**The volume per atom of B2SbAs (P-4m2) as a function of biaxial strain in the (001) plane**

At which biaxial strain in the (001) plane does B2SbAs (P-4m2) reach a volume per atom of 16.01 Å³, within 0.05 Å³? We answer this with PBE calculations in Quantum ESPRESSO. Any run has to use one of -2, -1, 0, +1 and +2 %.

First, at −1 %: 15.80 Å³. It is known that stretching a crystal usually gives it more volume. As the current value is too low, the search moves to 0 % and obtains 16.04 Å³. That is close enough to the target of 16.01 Å³, and the search stops here.